# Finding the share of P replaced by As for a set effective hole mass in Cd2SiGeP4 (I-4)

This entry finds the share of P replaced by As at which the effective hole mass of Cd2SiGeP4 (I-4) reaches 0.184 mₑ, within 0.007 mₑ. Calculations with PBEsol in the unnamed plane-wave code supply each value. Only the settings 0, 25, 50 and 75 % are available for this search.

The initial setting is 50 %, and the result is 0.148 mₑ. The result lies below the target. A second run at 25 % shows the direction and gives 0.188 mₑ. This lies within the tolerance, so the search stops here. Exactly 0.184 mₑ would follow at about 27.5 %, by interpolation between the runs.